## Locating the thickness of a film with (100) faces at which GeO2 (rutile) reaches a set band gap

At which thickness of a film with (100) faces does the band gap of GeO2 (rutile) reach 2.09 eV, within 0.04 eV? We answer this with PBEsol calculations in SIESTA. Structures used here come from earlier relaxations with r2SCAN. Runs are possible only at 4.4, 6.6, 8.9 and 11.1 Å, so the answer is limited to these settings.

Starting from 4.4 Å, the calculation returns 2.64 eV.

Run one was made at the edge of the available settings. Its value was too high, which leaves settings on one side only. Setting 8.9 Å comes next and gives 2.10 eV. This is within the tolerance, so the search stops here.